At which biaxial strain in the (001) plane does the in-plane stress of Ge5Sn3C2 (Imm2) reach 0.90 GPa, within 0.20 GPa? Calculations with MACE-MPA-0 in MACE answer this. The available settings are -3, -1.5, +1.5 and +3 %. No others can be used.

A first run at −3 % gives −1.66 GPa.

The current result is too low. Because more stretching needs more tensile stress, the search turned to +1.5 %, which gave 0.99 GPa.

The result lies within the tolerance. No further runs are needed.

An interpolation between the runs gives about +1.35 % for exactly 0.90 GPa.